### Screening of crystals that contain selenium for band gap

Which of 11 crystals that contain selenium has a band gap of 2.5 eV, within 0.1 eV? The band gap is calculated for one candidate at a time with DD-RSH-CAM in the unnamed plane-wave code. All structures are those obtained by prior relaxation with r2SCAN. The mean atomic mass of each candidate is already known:

```
candidate,mean atomic mass (u)
Li2Al2SeS3 (C2),30.4
ZnBeSe2 (R3m),58.1
GaSe (Pnnm),74.3
MgZn3SeS3 (R3m),49.4
Zn3Be3TeSe5 (Cm),62.1
Zn3HgSeS3 (R3m),71.5
InSe (Pnnm),96.9
Zn4SeS3 (Pmm2),54.6
TeSeO6 (R-3),37.8
MgCdSe2 (I-42d),73.7
Cd4SeS3 (Pmm2),78.1
```

Among crystals that contain selenium, a higher mean atomic mass has mostly gone with a smaller band gap in earlier results. The choice of candidates follows this rule.

The first candidate, TeSeO6, gives a band gap of 3.5 eV.

The value is too high. ZnBeSe2 is calculated next, because its mean atomic mass of 58.1 u is higher. The result is 3.8 eV.

The value for ZnBeSe2 runs against the expected trend, and mean atomic mass alone does not determine the outcome. To lower the result, Cd4SeS3, with a higher mean atomic mass of 78.1 u, is calculated next: 2.3 eV.

A straight line through the last two results puts the target at a mean atomic mass of about 75.4 u. Of those left, GaSe comes nearest (74.3 u) and gives 2.2 eV.

Against the rule of thumb, GaSe lies further from the target, a sign that mean atomic mass is not all that counts. Since the value is too low, Zn3HgSeS3 follows, with its lower mean atomic mass of 71.5 u. The result is 2.5 eV.

This crystal meets the criterion, and the search concludes after five runs.